At which pressure does the lattice parameter c of Ni7PtSi8 (Cm) reach 5.200 Å, within 0.004 Å? Runs with rev-vdW-DF2 in CP2K answer this. Runs are restricted to 0, 2.5, 5 and 7.5 GPa, and the search is confined to these settings.

Starting at 0 GPa, the result is 5.251 Å.

It is known that pressure usually shortens the lattice parameters. Because the current value is too high, the next run used 2.5 GPa and obtained 5.230 Å.

Drawing a straight line through the last two results puts the target near 6.1 GPa. The run at 5 GPa, the nearest setting, gives 5.209 Å.

The result moved the right way, though not far enough. At 7.5 GPa, the next run gives 5.189 Å.

No setting reaches the target. The neighbouring settings 5 GPa and 7.5 GPa bracket 5.200 Å, but neither result is within the tolerance. The closer one is 5 GPa, at 5.209 Å, and a straight line between the two results would reach the target at about 6.1 GPa.